Selecting a crystal by density of states near the Fermi level from films that contain iron

A density of states near the Fermi level of 1.133 states/eV per atom, within 0.030 states/eV per atom, is the target for a search among 13 films that contain iron. The calculations use LDA in VASP, one candidate after another.

The mean nearest-neighbour distance of each candidate is known from earlier calculations and is listed below.

| candidate | crystal structure | film | mean nearest-neighbour distance (Å) |
|---|---|---|---|
| Fe2B(101) | I4/mcm | 6.3 Å | 2.04 |
| TiFeCoRe(110) | P4mm | 4.2 Å | 2.38 |
| Fe2CoNi(110) | P4/mmm | 6.8 Å | 2.39 |
| FeCoRuSi(110) | F-43m | 8.0 Å | 2.39 |
| Fe3Ge(0001) | P6_3/mmc | 4.0 Å | 2.39 |
| TiFe2Co3(110) | – | 12 Å, Ti at the surface | 2.37 |
| FeNi2Cu(001) | – | 8 Å, Fe at the surface | 2.36 |
| FeNi3(111) | Cu3Au type | 8.0 Å | 2.39 |
| Fe2Co3Pt(110) | – | 12 Å, Pt at the surface | 2.36 |
| FeCoNi(010) | Imm2 | 7.0 Å | 2.39 |
| NaFeO2(11-20) | R-3m | 8.6 Å | 1.95 |
| Li3AlFeCoO6(010) | – | 8 Å, Fe at the surface | 1.89 |
| FeNi2Pt(110) | Pmmm | 4.1 Å | 2.41 |

For films that contain iron, earlier results link a larger mean nearest-neighbour distance to a higher density of states near the Fermi level in most cases. The choice of the next candidate follows this trend.

The calculation for TiFe2Co3(110) comes first and yields 1.063 states/eV per atom.

Since the value lies below the target, FeNi2Pt(110) is chosen next for its larger mean nearest-neighbour distance of 2.41 Å. It yields 1.149 states/eV per atom.

At 1.149 states/eV per atom, FeNi2Pt(110) reaches the target of 1.133 states/eV per atom, after two runs.